### Adjusting the biaxial strain in the (001) plane to reach a wanted density in Ni2AuSn (P4/mmm)

Exercise: find the biaxial strain in the (001) plane for which the density of Ni2AuSn (P4/mmm) equals 12.05 g/cm³ to within 0.01 g/cm³. We use PET-OMat-S, as implemented in UPET. Runs are possible only at the settings 0, +1.2, +2.4 and +3.6 %.

Start with a run at 0 %. This gives 12.11 g/cm³.

Physics helps here: stretching a crystal usually lowers its density. The current value is too high. So we move to +1.2 %. Its result is 12.05 g/cm³. This lies within the tolerance, so we are done.